## The lattice parameter c of K4Cd2CS2 (P4/mmm) as a function of pressure

For K4Cd2CS2 (P4/mmm), the pressure is sought at which the lattice parameter c equals 9.754 Å within a tolerance of 0.020 Å. The lattice parameter c is calculated with PBE using SIESTA. Calculations are available only at 0, 0.5, 1, 1.5 and 2 GPa.

A first calculation at 2 GPa yields 9.695 Å. So far the result is too low. It is known that pressure usually shortens the lattice parameters. The search therefore moves to 1 GPa, and the result there is 9.824 Å. A straight line through the two most recent results suggests the target near 1.54 GPa. The closest available setting is at 1.5 GPa, and there the value is 9.756 Å. This is within the tolerance of the target, and the search ends here.